To find out at which biaxial strain in its plane the ionisation energy of GeS (single layer) equals 5.547 eV within 0.004 eV, a series of LDA runs was made in PySCF 2.15.1. Before these calculations, all structures had been relaxed with r2SCAN. The available runs cover -2.4, -1.2, 0, +1.2 and +2.4 %, and nothing in between or beyond.

At 0 %, the first result is 5.506 eV. That is too low, and one run doesn't show which way to go, so a second run follows at +1.2 %. It gives 5.528 eV.

A linear estimate from the last two runs points to about +2.2 %. We use +2.4 %, the closest setting available, and get 5.545 eV. That is within the tolerance, so the search stops here.